Which biaxial strain in the (0001) plane gives CrFeO3 (R3c) a mean nearest-neighbour distance of 1.963 Å, within 0.002 Å? Calculations with PBE in VASP 6.6.1 settle this. The workflow accepts only -1, 0, +1 and +2 % as settings, so the answer has to come from this list.

At 0 %, the first calculation yields 1.949 Å. The current value is too low. Physics tells us that stretching a crystal usually moves its atoms apart. On that basis we pick +2 % next and get 1.967 Å. The runs at 0 % and +2 % enclose the target, so we pick +1 % between them and obtain 1.958 Å. Between +1 % and +2 % there is no further setting to try, and neither result falls within the tolerance of the target. The best we have is +2 %, which gives 1.967 Å. Interpolating linearly, 1.963 Å would lie at about +1.6 %.